Question: which of 16 crystals that contain gallium has a minimum direct gap of 1.684 eV, within 0.060 eV? The minimum direct gap is calculated with PBE+D3 in SIESTA 5.4.2, one candidate at a time. Earlier calculations give the following values of the mean nearest-neighbour distance for the candidates.

```
candidate           mean nearest-neighbour distance (Å)
AlGa4N5 (I-4)                                      1.93
GaSe (P6_3mc)                                      2.49
AlGaSbP (P3m1)                                     2.47
GaCuO2 (P6_3/mmc)                                  1.91
AlGa4SbAs4 (I-4m2)                                 2.51
Ga2AsP (P3m1)                                      2.42
Ga2SeS (P6_3mc)                                    2.43
Ga2S3 (Cc)                                         2.28
AlGaInP3 (Cm)                                      2.41
Ga3InAsP3 (Amm2)                                   2.42
AlGa4As5 (I-4)                                     2.48
LiGaTe2 (I-42d)                                    2.68
GaN (wurtzite)                                     1.96
GaIn3P4 (P-43m)                                    2.48
Ga3AlAs4 (P3m1)                                    2.49
Ga2TeSe (R3m)                                      2.53
```

The selection uses a trend seen in earlier results for crystals that contain gallium: a larger mean nearest-neighbour distance mostly comes with a smaller minimum direct gap. First, AlGa4SbAs4 is calculated, giving 0.291 eV. Below target, so the next choice is GaN, with a smaller mean nearest-neighbour distance of 1.96 Å. It yields 1.830 eV. Since the result exceeds the target, the search turns to Ga2S3, whose mean nearest-neighbour distance is larger, at 2.28 Å. Its result is 1.726 eV. This is within the tolerance of the target, so this crystal is the one sought.